**Strain along [100] under uniaxial stress needed for a given transverse strain in Ba2ZrTiO6 (P4mm)**

For Ba2ZrTiO6 (P4mm), the strain along [100] under uniaxial stress is sought at which the transverse strain comes to 0.596 % (within 0.060 %). The runs use LDA in the unnamed plane-wave code. Runs are possible only at the following settings: -2, -1, +1 and +2 %.

At -1 % the first run gives 0.280 %.

-2 % is chosen next, because the value is too low and a crystal that is stretched in one direction usually shrinks across it. It gives 0.573 %.

The result is close enough to 0.596 %, and the search is complete after two runs.